At which pressure does the density of HfTiPb2O6 (P4/mmm) reach 9.32 g/cm³, within 0.02 g/cm³? Runs with MACE-MPA-0 in MACE answer this. The choice is limited to 0, 2.5, 5 and 10 GPa, since calculations are possible at these settings and at no others.

First, 0 GPa: the run gives 9.05 g/cm³. It is known that pressure raises the density. Because the current value is too low, the next run used 2.5 GPa and obtained 9.18 g/cm³. A linear estimate puts the target at roughly 5.2 GPa, so the next run is at 5 GPa, the closest setting. It gives 9.31 g/cm³. This is within the tolerance. The search is complete after three runs.